The aim is to find the pressure that brings the maximum zone-centre phonon frequency without LO shift of Ga2TeSe (R3m) to 280.98 cm⁻¹, with a tolerance of 1.00 cm⁻¹. Runs were done with MACE-MPA-0+D3(BJ) in MACE. Runs can only be performed at the following settings: 0, 1, 2 and 3 GPa.

The initial run was done at 3 GPa and yields 289.51 cm⁻¹. The first run was made at an extreme of the available settings, and its result was too high. Only settings on one side therefore remain, so 1 GPa was tried next. This gave 272.67 cm⁻¹. A straight line through the last two runs reaches the target at about 2.0 GPa. The nearest available setting is 2 GPa, which gives 281.65 cm⁻¹. With this, the tolerance is satisfied and the search was stopped.